## Which crystal fits? A target longitudinal speed of sound among crystals that contain vanadium

Which of 11 crystals that contain vanadium has a longitudinal speed of sound of 6.98 km/s, within 0.10 km/s? We calculate the longitudinal speed of sound for one candidate at a time. Each run uses PBEsol in the unnamed code.

We start from known values. The table shows the mean nearest-neighbour distance of each candidate, taken from earlier calculations.

| candidate | mean nearest-neighbour distance (Å) |
|---|---|
| Ti2VC3 (P-3m1) | 2.1066 |
| V3WSi2 (Fmm2) | 2.4543 |
| ZrNbV2N4 (P4/mmm) | 2.1177 |
| VMo7C4 (P3m1) | 2.0716 |
| V2Zn3Al3 (C222) | 2.5863 |
| VCo2WSi2 (Pmc2_1) | 2.3186 |
| TiV2Si6 (C222) | 2.4871 |
| V6CN2 (P-31m) | 1.9743 |
| Hf2TiVN4 (I4/mmm) | 2.1690 |
| Ti2VCN2 (I4mm) | 2.0596 |
| V7Ni (I4/mmm) | 2.5134 |

Among crystals that contain vanadium, a larger mean nearest-neighbour distance mostly goes with a lower longitudinal speed of sound. This is known from earlier results. It guides the choice of candidates. We start with ZrNbV2N4. The result is 8.27 km/s. We are above the target. Next is VCo2WSi2, with a larger mean nearest-neighbour distance of 2.3186 Å. Its result is 6.76 km/s. This is too low. So we pick a crystal with a smaller mean nearest-neighbour distance: Hf2TiVN4, with 2.1690 Å. It gives 6.92 km/s. The value agrees with 6.98 km/s within the tolerance. So this crystal is the one we wanted.